Runs with PET-MAD-S 1.6 in UPET 0.3.1 are to find the pressure at which the volume per atom of MgZnSi2N4 (Pc) is 10.20 Å³, within 0.04 Å³. Only 0, 5, 10 and 20 GPa are available as settings.

At 0 GPa the result is 10.45 Å³. So far the value is too high. It is known that pressure lowers the volume per atom, so the next run uses 5 GPa and gives 10.19 Å³.

This lies within tolerance. No further runs are needed. Interpolated between the runs, the setting for exactly 10.20 Å³ is about 4.81 GPa.